At which biaxial strain in the (111) plane does the Fermi velocity of Ca (fcc) reach 4.244 ×10⁵ m/s, within 0.010 ×10⁵ m/s? This is answered with PBE calculations in SIESTA. The available settings are -1, 0, +1 and +2 %. Runs at other values are not possible.

The first run, at -1 %, gives 4.038 ×10⁵ m/s. First run: extreme setting, value too low. Only the settings on one side remain, so 0 % comes next. Result: 4.123 ×10⁵ m/s.

A linear estimate through the two latest runs points to about +1.4 %. Taking the nearest setting, +1 %, we obtain 4.169 ×10⁵ m/s. From the last two results, a straight line meets the target at roughly +2.6 %. The run at +2 %, the closest available, gives 4.237 ×10⁵ m/s. With this, the target 4.244 ×10⁵ m/s is met within the tolerance. The search is complete.